The question for GaAs (NiAs type) is at which pressure its mean nearest-neighbour distance reaches 2.631 Å, within 0.005 Å. We answer it with PBE+D3(BJ) calculations in VASP. The calculations can only be run at the following settings: 0, 4, 8 and 12 GPa.

The search begins at 0 GPa, where the value is 2.669 Å. As pressure usually brings the atoms closer together, and the present value is too high, the search moves towards 8 GPa. With this setting we obtain 2.595 Å. From a straight line through the two latest points, the target should lie near 4.1 GPa. The closest setting available, 4 GPa, yields 2.628 Å. Since this lies within the tolerance, no further runs are needed. In total the search took three runs.